The question was which of these 10 crystals of two elements reaches an effective hole mass of 0.833 mₑ, give or take 0.040 mₑ. I worked through them one by one with r2SCAN+rVV10 in VASP 6.6.1. Before these calculations I had relaxed the crystal structures with rev-vdW-DF2.

I already had the band gap of every candidate from previous calculations, listed below.

```
candidate        band gap (eV)
SnO (Cmc2_1)             1.577
GeS (Cmcm)               0.534
CrCl3 (R-3)              2.354
GeO (Cmce)               2.098
MgO (rock salt)          5.490
Tl2O (R-3m)              0.737
SnO (Cmce)               1.575
SnS (Cmce)               0.740
PbS (Cmcm)               1.379
GeSe (R3m)               0.487
```

Earlier results for crystals of two elements show that those with a larger band gap mostly have a larger effective hole mass, so I used that to guide my choice. I started with GeSe, whose effective hole mass came out at 0.138 mₑ. Too low. Next I took SnO (Cmc2_1), whose band gap is larger (1.577 eV), and got 0.826 mₑ. That makes this the crystal I was after, matching 0.833 mₑ closely enough.